Task: among 9 crystals that contain tantalum, find one with a Fermi velocity of 2.247 ×10⁵ m/s, within 0.200 ×10⁵ m/s. Method: revPBE. Program: SIESTA. One candidate per run. The crystal structures were relaxed beforehand with PBEsol, a different method.

Known mean atomic mass of the candidates:

| candidate | structure | mean atomic mass (u) |
|---|---|---|
| Ta2BP | R-3m | 100.9 |
| ZrTaSi2 | R-3m | 82.1 |
| TaNbCN | P4/mmm | 75.0 |
| TaCo3 | Cu3Au type | 89.4 |
| TiTaC2 | P4/mmm | 63.2 |
| TaNbSi2 | R-3m | 82.5 |
| TaAg3 | Cu3Au type | 126.1 |
| ZrTaCN | P4/mmm | 74.5 |
| TiTaSi2 | R-3m | 71.2 |

Earlier data on crystals that contain tantalum: mean atomic mass and Fermi velocity mostly move in opposite directions. So a higher mean atomic mass points to a lower Fermi velocity. This guides the selection.

First candidate: ZrTaSi2. Its Fermi velocity comes out at 5.124 ×10⁵ m/s.

The last result is too high, so the search moves to a higher mean atomic mass. Ta2BP (100.9 u) gives 4.549 ×10⁵ m/s.

The result is too high. Next is a crystal with a higher mean atomic mass: TaAg3, with 126.1 u. It gives 2.206 ×10⁵ m/s.

This crystal meets the target. The search is complete.